# Target electron affinity of GaSe (P6_3mc): scan over number of layers

Calculations with PBE0@PBE in GPAW were used to find the number of layers giving GaSe (P6_3mc) an electron affinity of 3.334 eV, within 0.020 eV. These calculations used structures relaxed previously with PBE+D3(BJ). Runs were possible only at the following settings: 1, 2, 3 and 4 layers.

The first run, at 1 layer, gave 3.123 eV. After the first run at an extreme setting gave a value that was too low, the search was limited to settings on one side. The result for 3 layers was 3.426 eV. The target lay between the results at 1 layer and 3 layers, so the next run was made at 2 layers, between the two. It gave 3.340 eV. That met the target of 3.334 eV within the tolerance, so the search stopped.